We search 10 sheets that contain mercury for a band gap of 2.06 eV within 0.09 eV, calculating each candidate separately with PBE in VASP 6.6.1.

From earlier calculations, the mean nearest-neighbour distance of every candidate is known:

| candidate | mean nearest-neighbour distance (Å) |
|---|---|
| Hg2Br3Cl | 2.4449 |
| CdHgI4 | 3.0417 |
| GaHgSeS | 2.5180 |
| TiHgCl2O2 | 2.1909 |
| Ti2ZnHgCl4O4 | 2.1344 |
| MgHgBr4 | 2.7423 |
| Hg2MoO4 | 1.9200 |
| HgSnS2 | 2.5828 |
| HgSnSe2 | 2.8407 |
| Ga2Hg2Se3S | 2.5490 |

For sheets that contain mercury, earlier results link a larger mean nearest-neighbour distance to a smaller band gap in most cases, and the choice of the next candidate follows this trend.

The search begins with HgSnSe2, which gives 0.00 eV.

Too low, so we choose TiHgCl2O2, whose mean nearest-neighbour distance is smaller at 2.1909 Å. Its result is 1.91 eV.

The last two results, joined by a straight line, point to a mean nearest-neighbour distance of about 2.1399 Å. Of the candidates left, Ti2ZnHgCl4O4 lies closest with 2.1344 Å. It gives 2.11 eV.

This is the crystal the search looks for, so the search stops.